# Matching a required mean nearest-neighbour distance within crystals of three elements

Among 15 crystals of three elements, one with a mean nearest-neighbour distance of 2.038 Å (tolerance 0.030 Å) is sought. The mean nearest-neighbour distance is calculated candidate by candidate using PET-OMat-S in UPET. Each candidate's mean atomic mass is available beforehand and is given in the table.

| candidate | structure | mean atomic mass (u) |
|---|---|---|
| Zn2AlPt3 | P4/mmm | 124 |
| CoNi4Si10 | R-3m | 38 |
| Ti2CrN3 | I4/mmm | 32 |
| MgV2C2 | P4mm | 30 |
| GdYAs2 | R-3m | 99 |
| NbRuN2 | P-6m2 | 55 |
| CsMo2O6 | Fd-3m | 47 |
| YAl3Ni2 | P6/mmm | 48 |
| MgScAg2 | Heusler | 71 |
| Cu3SbSe4 | Pmm2 | 79 |
| Ta8Ni3Pt | Ibam | 152 |
| NiPtGe | P6_3/mmc | 109 |
| La3ScAg4 | Im-3m | 112 |
| Ni2CuSn | P-6m2 | 75 |
| LiNi2Si | Heusler | 38 |

Candidates are picked using a trend seen in earlier results for crystals of three elements, where a higher mean atomic mass mostly goes with a larger mean nearest-neighbour distance.

Starting with GdYAs2, the result is 2.930 Å. Since this lies above the target, the next candidate is Ti2CrN3, with a lower mean atomic mass of 32 u. It gives 2.066 Å. This is the crystal being sought, so the search ends here.